Setting the lattice parameter a of PbTiO3 (I4/mcm) by adjusting the pressure

The target is a lattice parameter a of 5.39 Å for PbTiO3 (I4/mcm), with a tolerance of 0.01 Å, and the setting to be varied is the pressure. The calculations are done with PET-OMAD-S in UPET. Only the settings 0, 4, 8, 12 and 16 GPa are available for the runs.

At 0 GPa, the first run gives a value of 5.54 Å.
So far the value is too high. Since pressure usually shortens the lattice parameters, the next setting should lie on the side that corrects this, and 8 GPa was chosen. It gave 5.46 Å.
The last two runs define a straight line that crosses the target at about 15.0 GPa. Of the available settings, 16 GPa is closest, and it yields 5.40 Å.
The value now agrees with the target of 5.39 Å within the tolerance, and the search is complete after three runs.